Using PBE in SIESTA 5.4.2, we search for the pressure at which the change in volume per atom of NiSi2 (fluorite) lies within 0.30 % of -5.04 %. The setting cannot be varied freely here, because results can be obtained at 4, 8, 12 and 16 GPa and at no other values.

A first calculation at 16 GPa yields -8.93 %. The first run sat at the very edge of the available settings, and its value came out too low. That leaves only one direction in which to move, so the next run uses 12 GPa. The result is -7.10 %. If the last two results are joined by a straight line, the target falls at about 7.5 GPa. We calculate at 8 GPa, the available setting nearest to it, and get -5.09 %. This is within the tolerance of the target, so the search ends here.